# Screening crystals of four elements for a target band gap

Which of 9 crystals of four elements has a band gap of 4.0 eV, give or take 0.2 eV? To answer this, we calculate the band gap of one candidate after another, using r2SCAN in GPAW 26.7.0. All calculations start from structures that were relaxed with PBE in a previous step.

For each candidate we already know the mean atomic mass, as listed below.

| candidate | structure | mean atomic mass (u) |
|---|---|---|
| AlGaIn2O6 | P-6m2 | 42.23 |
| ScAlGa2O6 | R-3 | 30.74 |
| BaHg2SnSe4 | I222 | 121.64 |
| ScNbSi2O8 | I-4m2 | 26.84 |
| Sr2CdReO6 | Fm-3m | 56.99 |
| Al2Ga5InN8 | Cm | 39.34 |
| Y2ScAsN4 | Pmm2 | 44.21 |
| BaCaRe2H18 | P-3m1 | 25.82 |
| LuAl2GaO6 | R3 | 39.47 |

Among crystals of four elements, earlier results show that the band gap is mostly smaller when the mean atomic mass is higher, which gives us a sensible order in which to test the candidates. Our first choice is BaHg2SnSe4. Its band gap is 0.3 eV. Since we are below the target, the next candidate should have a lower mean atomic mass. We choose Sr2CdReO6, whose mean atomic mass is 56.99 u, and get 0.0 eV. Contrary to the rule of thumb, Sr2CdReO6 takes us further from the target. Clearly the mean atomic mass does not decide everything, and the search goes on. Because the value is below the target, we look for a lower mean atomic mass and take ScNbSi2O8 (26.84 u). Its result is 3.3 eV. The result lies below the target. Following the rule of thumb, we pick a crystal whose mean atomic mass is lower, namely BaCaRe2H18 (25.82 u), and obtain 3.9 eV. With this result the search is over, because this crystal is the one being sought.